**Biaxial strain in the (0001) plane as a control on the in-plane stress of In6As5N (P31m)**

We sought the biaxial strain in the (0001) plane at which the in-plane stress of In6As5N (P31m) reached 1.376 GPa to within 0.300 GPa, using PET-OMat-S+D3(BJ) calculations in UPET. The available runs covered -2.4, -1.2, +1.2 and +2.4 % and no other settings.

We started at +2.4 %, which gave 2.674 GPa. −1.2 % came next and gave −1.528 GPa. It was chosen because the value had been too high and more stretching needs more tensile stress.

A straight line through the last two runs reached the target at about +1.3 %. The nearest available setting was +1.2 %, which gave 1.394 GPa. This met the target of 1.376 GPa within the tolerance after three runs in total.